The aim is to find the strain along [111] under uniaxial stress that gives CoSi2 (fluorite) a mean nearest-neighbour distance of 2.262 Å, to within 0.002 Å. We run calculations with LDA in CP2K 2026.2 to find it. Only the following settings are possible for the runs: -3, -2, -1 and 0 %.

We begin with a run at 0 %. It gives 2.284 Å. The value so far is too high. We know that stretching a crystal usually moves its atoms apart. So the next run used -1 %. It gave 2.272 Å. The last two runs give a linear estimate of about -1.8 %. The nearest available setting is -2 %. It gives 2.261 Å. This is within the tolerance of the target, so the search ends.